We want the biaxial strain in the (001) plane at which Ni2Pd2Si3Ge (Pm) has a mean nearest-neighbour distance of 2.358 Å. A tolerance of 0.001 Å is allowed. The runs use WC in SIESTA 5.4.2. Runs are possible only at -1.5, 0, +1.5 and +3 %.

Starting at +1.5 % gives 2.365 Å. We try 0 % next, because the value is too high and stretching a crystal usually moves its atoms apart. The run gives 2.360 Å. The direction is right, so we keep going. At -1.5 %, the result is 2.355 Å. The search ends without a match. The target of 2.358 Å falls between the results for -1.5 % and 0 %. These are neighbouring settings, but both miss the tolerance. We report 0 %, which gives 2.360 Å. Linear interpolation puts the target near -0.6 %.